# Search among crystals of four elements for a given minimum direct gap

Problem: which of 8 crystals of four elements has a minimum direct gap of 1.70 eV, within 0.10 eV? The minimum direct gap is calculated with rSCAN in VASP, one candidate at a time. The structures used here are those relaxed with HSE06.

For each candidate, the mean atomic mass is already available:

| candidate | structure | mean atomic mass (u) |
|---|---|---|
| Al2Ag2TeSe3 | C2 | 79.3 |
| LaLuAl2O6 | P4/mmm | 46.4 |
| LuYAl2O6 | P4/mmm | 41.4 |
| Ga2Ag2TeSe3 | C2 | 90.0 |
| ZnAl4As4Se | R3m | 55.2 |
| SrGe2PbO6 | Fm-3m | 53.6 |
| In2Ag2TeSe3 | C2 | 101.2 |
| LuAl2BiO6 | P4/mmm | 53.4 |

Among crystals of four elements, a higher mean atomic mass has mostly gone with a smaller minimum direct gap in earlier results. The search uses this as a guide.

1. The first candidate is Ga2Ag2TeSe3. Its minimum direct gap comes out at 0.75 eV.
2. The value is below the target. The next candidate, Al2Ag2TeSe3, has a lower mean atomic mass of 79.3 u and yields 1.64 eV.

The tolerance is met, and the search ends with this crystal.